Among 13 crystals that contain titanium, a crystal with a formation energy of −1.4311 eV/atom (tolerance 0.1000 eV/atom) is sought. Each candidate is calculated separately with SevenNet-l3i5 in SevenNet.

Table: mean nearest-neighbour distance of each candidate, taken from earlier calculations.

\begin{tabular}{lr}
\hline
candidate & mean nearest-neighbour distance (Å) \\
\hline
TiAl2 (Cmmm) & 2.74 \\
TiO2 (P3\_121) & 1.82 \\
TiO2 (P4\_2/nmc) & 1.89 \\
ScTiAl2O6 (R3) & 1.92 \\
CsTiCl3 (cubic perovskite) & 2.75 \\
TiRuBi2O6 (P4/mmm) & 2.13 \\
TiPd2IrSi4 (Pm) & 2.47 \\
Zr3TiS2O6 (Pm) & 2.09 \\
Ti6GaSn (P-6m2) & 2.87 \\
LiHfTiBiO6 (R3) & 2.02 \\
TiTa3C4 (Cmmm) & 2.22 \\
Ti3Ag5 (Amm2) & 2.85 \\
SrTiGaIr (F-43m) & 2.85 \\
\hline
\end{tabular}

The choice is guided by earlier results for crystals that contain titanium: in these, the formation energy is mostly higher where the mean nearest-neighbour distance is larger.

The first candidate is TiAl2. Its formation energy is −0.4655 eV/atom.

Since the value exceeds the target, the search moves to a smaller mean nearest-neighbour distance. TiPd2IrSi4, at 2.47 Å, gives −0.4921 eV/atom.

The value is too high. TiRuBi2O6, with its smaller mean nearest-neighbour distance of 2.13 Å, is calculated next and yields −1.3632 eV/atom.

This crystal meets the criterion, which concludes the search.